Using VASP 6.6.1 with r2SCAN-L, a series of runs for CSO (R3m) was made to locate the pressure that gives a minimum direct gap of 5.14 eV to within 0.03 eV. Structural relaxation had been carried out separately with HSE06+D3, prior to the calculations reported here. Runs are restricted to 0, 1.5, 3 and 4.5 GPa.

The first run, at 1.5 GPa, gives 4.89 eV. To see which way to move from a value that is too low, the setting is changed to 4.5 GPa, where the result is 4.51 eV. A straight line through the last two runs reaches the target at about -0.5 GPa. The nearest available setting is 0 GPa, which gives 5.14 eV. That is close enough to 5.14 eV, and the search concludes after three runs.